**Screening crystals that contain silicon for a target formation energy**

Calculations with LDA in GPAW 26.7.0, done for one candidate at a time, are used to find which of 15 crystals that contain silicon has a formation energy of -0.522 eV/atom, within 0.100 eV/atom. Known values of volume per atom, from earlier calculations, are collected in the table below for all candidates.

| candidate | structure | volume per atom (Å³) |
|---|---|---|
| SiGeO4 | Cmmm | 8.5 |
| PdIr3Si3Ge | Pm | 14.3 |
| ZrWSi2 | P-6m2 | 16.7 |
| SiGe18Sn | Cm | 22.7 |
| WMoSi4 | P4/mmm | 13.1 |
| Si3Ge5 | P-43m | 21.3 |
| HfSiN2O | Cc | 14.8 |
| MgSi2GeO6 | R3 | 11.2 |
| LaRu3Si2 | P6/mmm | 16.0 |
| MnSi2 | I4/mmm | 11.3 |
| Si2Ge | P3m1 | 20.5 |
| TiSi4C5 | R3m | 10.7 |
| Cd3SiTe | Pmmm | 23.3 |
| Si5Sn3 | Pm | 24.3 |
| PtSi | Pnma | 14.7 |

For crystals that contain silicon, earlier results point to a trend: a larger volume per atom mostly comes with a higher formation energy. The choice of candidates follows it.

1. The first candidate is Si3Ge5, with a formation energy of 0.017 eV/atom.
2. With the value above the target, Si2Ge is tried next for its smaller volume per atom of 20.5 Å³. The result is 0.025 eV/atom.
3. For Si2Ge, the value moved the wrong way despite the volume per atom, which shows that the volume per atom does not decide everything. The search continues from here. The next candidate, ZrWSi2, has a smaller volume per atom (16.7 Å³), as the last result was too high. It gives -0.256 eV/atom.
4. The last two results, joined by a straight line, point to a volume per atom of about 13.1 Å³. Taking WMoSi4 (13.1 Å³), the closest remaining, gives -0.504 eV/atom.

That is close enough to -0.522 eV/atom, so the search stops after four runs.